For MgZnSiGeO6 (R3), which biaxial strain in the (0001) plane brings the mean nearest-neighbour distance to 1.880 Å, give or take 0.003 Å? We find out by running PBE in the unnamed plane-wave code. Keep in mind that the runs are limited to -3, -1.5, 0, +1.5 and +3 %.

Starting at 0 %, we obtain 1.864 Å. We are too low at the moment. Recall that stretching a crystal usually moves its atoms apart. Following that, we try +3 % next, which gives 1.893 Å.

The last two runs, joined by a straight line, point to roughly +1.7 %. We take +1.5 %, the nearest option, which gives 1.878 Å. That is within the tolerance, so the search ends here after three runs.

For reference, every run from this section is collected in the following table, from first to last.

| strain (%) | mean nearest-neighbour distance (Å) |
|---|---|
| 0 | 1.864 |
| 3 | 1.893 |
| 1.5 | 1.878 |